We ask at which biaxial strain in the (0001) plane the mean nearest-neighbour distance of TaWSe2S2 (P3m1) reaches 2.5014 Å, within 0.0005 Å. PBE+D3(BJ) calculations in VASP 6.6.1 answer this. Calculations are available only at 0, +0.5, +1 and +1.5 %.

At 0 %, the result is 2.4906 Å.

So far the value is too low. The next setting is +1 %, chosen because stretching a crystal usually moves its atoms apart. It gives 2.4977 Å.

A straight line through the last two runs reaches the target at about +1.52 %. The nearest available setting is +1.5 %. It gives 2.5014 Å.

It matches the target of 2.5014 Å within the tolerance. No further runs are needed.